Calculations with SevenNet-0 in SevenNet 0.13.0 are used to find the shear strain between [001] and [100] at which the mean nearest-neighbour distance of Ba2TiSnO6 (P4mm) comes to 2.1501 Å, within 0.0004 Å. Calculations can be run only at the settings 0, +1.5, +3 and +4.5 %, so the answer has to be taken from among these values.

Starting at +1.5 %, the calculation gives 2.1555 Å. The value is above the target, and a single run does not show which way to go. A second run at 0 % gives 2.1581 Å.

A straight line through the last two runs reaches the target at about +4.6 %. The nearest available setting is +4.5 %, which gives 2.1501 Å. The target, 2.1501 Å, is reached within the tolerance, so the search ends.